Picking, from films with (010) faces that contain germanium, a crystal with a chosen work function

Suppose a work function of 4.29 eV is required, within 0.03 eV. Which of 11 films with (010) faces that contain germanium provides it? We calculate candidates one at a time, using the unnamed code with r2SCAN. Before starting, we collect the mean nearest-neighbour distance of each candidate from earlier calculations in a table.

| candidate | crystal structure | film | mean nearest-neighbour distance (Å) |
|---|---|---|---|
| Ti4Si2GePb(010) | – | 7 Å, Pb at the surface | 2.6375 |
| W2MoSi5Ge(010) | Cm | 9.1 Å | 2.5264 |
| Cu2GeSe3(010) | Cc | 6.0 Å | 2.3678 |
| CoNiGe2(010) | Pmn2_1 | 21.3 Å | 2.3237 |
| TiSiGe(010) | Fdd2 | 10.8 Å | 2.5639 |
| Ti2SiGe(010) | C2/m | 5.4 Å | 2.6274 |
| Ni2PtRuSi2Ge2(010) | – | 12 Å, Ru at the surface | 2.3317 |
| Ni4SiGe(010) | – | 10 Å, Ge at the surface | 2.3038 |
| Ti2PdSi2Ge(010) | – | 9 Å, Pd at the surface | 2.5493 |
| Hf3CoPd2Ge3(010) | Amm2 | 5.9 Å | 2.5925 |
| CoNiSiGe(010) | Pmc2_1 | 11.6 Å | 2.2574 |

For films with (010) faces that contain germanium, a larger mean nearest-neighbour distance mostly goes with a smaller work function, as earlier results show. We use this to choose.

1. To start, we take Cu2GeSe3(010), which gives 5.31 eV.
2. To bring the value down, Ti4Si2GePb(010) is calculated (mean nearest-neighbour distance 2.6375 Å, larger): 4.17 eV.
3. From a linear estimate, the target corresponds to a mean nearest-neighbour distance near 2.6091 Å. The closest remaining crystal is Hf3CoPd2Ge3(010), at 2.5925 Å, and its result is 3.57 eV.
4. The value for Hf3CoPd2Ge3(010) went the wrong way, which shows that mean nearest-neighbour distance alone does not decide the outcome. We go on. As the value falls short of the target, the next candidate should have a smaller mean nearest-neighbour distance. This is W2MoSi5Ge(010), at 2.5264 Å, which gives 4.30 eV.

This is the crystal we were looking for, so the search ends.